Our target is a lattice parameter c of 16.677 Å for YAgSeO (R3m), with a tolerance of 0.090 Å. The quantity to vary is the pressure. Calculations are done with PBEsol in VASP. Only the settings 0, 4, 8, 12 and 16 GPa are available for the calculations.

A first calculation at 16 GPa yields 15.463 Å. We have a value that is too low. It is known that pressure usually shortens the lattice parameters. That points the search toward 12 GPa. With 12 GPa we obtain 15.812 Å. We keep going in the same direction, to 8 GPa. The value there is 16.215 Å. A linear estimate from the last two runs gives about 3.4 GPa. The nearest setting we can use is 4 GPa. There the value is 16.699 Å. The tolerance is met. The search took four runs.